# Band gap as a criterion for choosing among crystals that contain tin

This entry searches 12 crystals that contain tin for a band gap of 1.8 eV, allowing a deviation of 0.1 eV. Each candidate is calculated separately with PBE+D3 in CP2K.

Earlier calculations provide the mean nearest-neighbour distance for every candidate. These values are given in the following table.

```
candidate        structure  mean nearest-neighbour distance (Å)
Cs2GeSnBrCl5          Pmmm                               2.9398
SiSn3C4              P-43m                               2.0332
SiSnSe4                 P2                               2.3885
AgSn3           Cu3Au type                               3.2996
CuAg5Sn2                Pm                               2.8825
SnSeS                 P2/m                               2.6657
SnO2                  Pa-3                               2.1218
Si2GeSnO8             P2/m                               1.8343
SnPbCl6                 R3                               2.5495
Sr6GeSnO2           P4/mmm                               2.7660
MgAuSn        half-Heusler                               2.8089
ZnSnO2                P4mm                               2.0880
```

The selection is guided by a trend found earlier for crystals that contain tin: those with a larger mean nearest-neighbour distance tend to have a smaller band gap.

For Si2GeSnO8, the first candidate, the calculation yields 2.0 eV.

This is too high, so a crystal with a larger mean nearest-neighbour distance is taken next: SiSn3C4, whose mean nearest-neighbour distance is 2.0332 Å. It gives 1.8 eV.

This crystal is the one sought, and the search concludes after two runs.